The aim is to find, among 9 crystals that contain aluminium, a crystal whose formation energy is -1.73 eV/atom to within 0.10 eV/atom. Candidates were calculated one after another using PBEsol in VASP 6.6.1.

The table below gives, for each candidate, the mean nearest-neighbour distance obtained in earlier calculations.

| candidate | mean nearest-neighbour distance (Å) |
|---|---|
| ZrHfNbAlO8 (I-4) | 1.893 |
| AlIn7Sb2As6 (Pm) | 2.615 |
| Al2CoCu (P2/m) | 2.512 |
| AlGa5Sb6 (Cm) | 2.648 |
| AlTlF4 (I4/mcm) | 1.986 |
| AlB4Sb2N3 (Cm) | 1.775 |
| Al5Sb3As2 (R3m) | 2.546 |
| AlCuPt (Imm2) | 2.609 |
| Y2Sc3Al2N7 (R3m) | 2.219 |

Earlier results for crystals that contain aluminium show that those with a larger mean nearest-neighbour distance mostly have a higher formation energy. This tendency guides the choice of the next candidate. Starting with Al5Sb3As2, the result is -0.20 eV/atom. As the result exceeds the target, the search moves to a smaller mean nearest-neighbour distance. The next candidate, Y2Sc3Al2N7 (2.219 Å), yields -1.69 eV/atom. The result falls within the tolerance, so this crystal is the one that was looked for, and the search ends after two runs.